# Finding the thickness of a film with (100) faces that gives TaWN2 (Imm2) the wanted density of states near the Fermi level

We want to find the thickness of a film with (100) faces at which TaWN2 (Imm2) has a density of states near the Fermi level of 0.891 states/eV per atom, give or take 0.030 states/eV per atom. To find it, we run optB88-vdW in CP2K. One thing to keep in mind: the structures were relaxed beforehand with a different method, r2SCAN. We can only run the calculation at a fixed set of settings, namely 4.3, 5.8, 7.2 and 8.7 Å.

At 7.2 Å, the first calculation comes out at 0.455 states/eV per atom. We're below the target, and from one run we can't see which way to go. The next run, at 8.7 Å, gives 0.342 states/eV per atom. Since the step went the wrong way, the next run goes to the other side, at 5.8 Å, and gives 0.619 states/eV per atom. The last step helped but didn't get us there, so we push on to 4.3 Å, which gives 0.898 states/eV per atom. That meets the target of 0.891 states/eV per atom within the tolerance. The search took four runs in total.